The task: find the biaxial strain in the (001) plane that gives Zn3CdO4 (Amm2) a volume per atom of 12.73 Å³, within 0.01 Å³. We calculate with PET-OMAD-S in UPET. Only a fixed set of settings is available: -1, -0.5, 0, +0.5 and +1 %.

At 0 % the calculation gives 12.79 Å³.

Here stretching a crystal usually gives it more volume. Our result is too high, so -0.5 % is the sensible next step. It yields 12.76 Å³.

We draw a straight line through the last two results. It hits the target near -1.00 %. We run at -1 %, the closest setting, and get 12.73 Å³.

This meets the target. At -1 % the value is 12.73 Å³, close enough to 12.73 Å³. The search takes three runs.